### Searching crystals of space group Cm for a given band gap

Which of 9 crystals of space group Cm has a band gap of 3.5 eV, within 0.1 eV? I worked through them one at a time with r2SCAN calculations in GPAW. I collected the formation energy of the candidates from earlier calculations in this table:

```
candidate    formation energy (eV/atom)
Ta3Si4Ge2C5                       0.160
VAlMoGe3                         -0.140
Mg2SiSnO6                        -2.500
ScAl2B5N8                        -0.973
Mg4Te3S                          -1.173
Zn3Cd5Se4S4                      -0.798
CaZrO3                           -3.489
ZrHf2Pb3O9                       -2.745
Cd7Te3Se3S                       -0.528
```

Among crystals of space group Cm, a higher formation energy has mostly gone with a smaller band gap in earlier results. I relied on that when picking candidates.

I began with VAlMoGe3. Its band gap comes out at 0.0 eV. To bring the value up, ZrHf2Pb3O9 is chosen for its lower formation energy (-2.745 eV/atom). Result: 3.5 eV. This is the one, and the search ends here.